The task is to find the biaxial strain in the (10-10) plane that brings the lattice thermal conductivity at 300 K of BN (wurtzite) to 570.91 W/(m K), within 10.00 W/(m K). Each run is a calculation with PBEsol in VASP. The allowed settings are -2, -1, 0, +1 and +2 %, and no others.

The first run is at 0 %. It gives 726.43 W/(m K). This is too high. One run alone does not tell us which way to go, so we try −2 %. It gives 867.74 W/(m K). The linear estimate is +2.2 %. Of the available settings, +2 % is nearest. It yields 571.98 W/(m K). The value matches the target within the tolerance. The search is complete after three runs.